Matching a wanted lattice parameter b for Y2O3 (P2_1/m) by adjusting the share of Y replaced by In

The task is to find the share of Y replaced by In that puts the lattice parameter b of Y2O3 (P2_1/m) at 3.421 Å, with a tolerance of 0.001 Å. We calculate with SevenNet-0, using SevenNet. The available settings are 0, 12.5, 75 and 100 %. There are no runs at any other setting.

Starting point: 75 %, which gives 3.317 Å. That is too low, and one run does not tell us which way to go. So a second run at 100 %: it gives 3.276 Å.

Draw a straight line through the last two points: it hits the target near 12 %. We take 12.5 %, the closest setting, and get 3.421 Å. That meets the target of 3.421 Å within the tolerance, which ends the search.